The question is which of 12 crystals that contain magnesium has a minimum direct gap of 3.1 eV, within 0.1 eV. The minimum direct gap is calculated for one candidate at a time with LDA (VWN) in FLEUR. Before these calculations, all structures were relaxed with PBEsol. Each candidate's mean atomic mass, known beforehand, appears in the table below.

```
candidate      structure  mean atomic mass (u)
Mg3ZnO4             R-3m                    25
MgZn2Se3           I-4m2                    65
Mg2OsH6            Fm-3m                    27
MgCd3Se2S2          Cmm2                    73
MgPbSeS              R3m                    86
CaMgO2              R-3m                    24
BaMg2Sb2           P-3m1                    86
MgRh2O4           spinel                    42
LiMgBi      half-Heusler                    80
MgZn2Te3           I-4m2                    90
MgSiO3               R3c                    20
MgZnTe2             P3m1                    86
```

Guiding the choice is a trend seen in earlier results for crystals that contain magnesium, where a higher mean atomic mass mostly goes with a smaller minimum direct gap. A first calculation, for MgSiO3, yields a minimum direct gap of 5.5 eV. Too high. Next comes MgZn2Se3, whose mean atomic mass is higher, at 65 u, and its result is 1.4 eV. The last two results, joined by a straight line, point to a mean atomic mass near 46 u. Next is MgRh2O4, whose mean atomic mass of 42 u is closest, and it gives 1.0 eV. Moving away from the target, the result for MgRh2O4 goes against the rule of thumb, and the mean atomic mass is evidently not all that counts. The search goes on. Since the result is below the target, the next candidate has a lower mean atomic mass. The choice is CaMgO2 (24 u), which gives 4.4 eV. From a linear estimate through the last two results, the target lies near a mean atomic mass of 31 u. The closest remaining candidate is Mg2OsH6, at 27 u, which gives 3.2 eV. Here the search stops, since this crystal meets the target within the tolerance.